Picking one of the crystals of space group Imm2 that contain arsenic by its minimum direct gap

We have 9 crystals of space group Imm2 that contain arsenic to choose from. We want one with a minimum direct gap of 1.570 eV, give or take 0.060 eV. Each candidate is calculated in turn with SCAN in VASP. The crystal structures were relaxed beforehand with a different method, r2SCAN. For each candidate we already know the mean atomic mass. The table lists it.

```
candidate,mean atomic mass (u)
B3Sb2As,58
Al5AsP4,33
B3SbAs2,51
Al2BAsP2,34
In3As2P,88
AlIn2As2P,73
AlIn2SbAs2,88
Ga2InAs3,80
As3N5,37
```

Earlier results give us a rule of thumb for crystals of space group Imm2 that contain arsenic. When the mean atomic mass is higher, the minimum direct gap is mostly smaller. This guides which candidate we try.

First up is AlIn2As2P, with a minimum direct gap of 0.893 eV. The result is too low. We move to a lower mean atomic mass and take B3SbAs2 (51 u). It gives 1.581 eV. So the search ends here, after two runs. This is the crystal we wanted.